Using VASP with r2SCAN, we calculate the minimum direct gap of 9 crystals that contain caesium one by one until one comes to 2.8 eV, within 0.1 eV.

The table lists the formation energy for each candidate, taken from earlier calculations.

| candidate | structure | formation energy (eV/atom) |
|---|---|---|
| CsSnF3 | R3c | −2.6822 |
| Cs2GeH6 | Fm-3m | −0.1255 |
| CsInI4 | Cmmm | −1.0853 |
| CsAlBr2Cl2 | R3m | −1.4121 |
| CsLiWO4 | I-4 | −2.4333 |
| Cs2RbBiH6 | Fm-3m | −0.0325 |
| Cs2HfI3Br3 | R3m | −1.8321 |
| CsSnIBrCl | P4/mmm | −1.4030 |
| CsKBr2 | P-3m1 | −2.0618 |

For crystals that contain caesium, earlier results link a higher formation energy to a smaller minimum direct gap in most cases. Candidates are picked with this in mind. First, CsKBr2: the result is 4.9 eV. Since the value is above the target, we turn to CsInI4, with a higher formation energy of −1.0853 eV/atom. It returns 1.5 eV. The straight line through the last two results reaches the target at a formation energy of about −1.4587 eV/atom. Next is CsAlBr2Cl2, whose formation energy of −1.4121 eV/atom is nearest, and the result is 2.4 eV. The result falls short of the target. We move to a lower formation energy and take Cs2HfI3Br3 (−1.8321 eV/atom), which yields 2.8 eV. The result is close enough to 2.8 eV, and this crystal completes the search.